We want a crystal with a band gap of 0.85 eV, give or take 0.10 eV, from a set of 14 crystals that contain selenium. Each candidate gets its own DD-PBE0 calculation in the unnamed code. All structures had been relaxed with r2SCAN before these calculations. The table below gives the mean atomic mass of each candidate, which is known beforehand.

| candidate | structure | mean atomic mass (u) |
|---|---|---|
| MgZn3Se2S2 | C2 | 55 |
| AlCuSe2 | I-42d | 62 |
| Zn2SeS | I-42d | 60 |
| Mg6Se5S | P-62m | 48 |
| ZnAlPSe | R3m | 51 |
| SeO3 | R-3c | 32 |
| Ga2Se2S | Imm2 | 66 |
| TeSeO6 | R-3 | 38 |
| Mg3SeS2 | Cmcm | 36 |
| ZnAlSbSe | R3m | 73 |
| AlAuSe2 | I-42d | 95 |
| Mg6SeS5 | P-62m | 32 |
| In2Se2S | Imm2 | 84 |
| AlGaSe5 | I-4 | 70 |

In earlier results for crystals that contain selenium, the band gap was mostly smaller where the mean atomic mass was higher. This helps decide which candidate to try.

Candidate one is TeSeO6, which gives 2.76 eV. The last result sits above the target. Next comes ZnAlSbSe, with its higher mean atomic mass of 73 u, and it gives 0.84 eV. That fits the target of 0.85 eV. The crystal is found after two runs.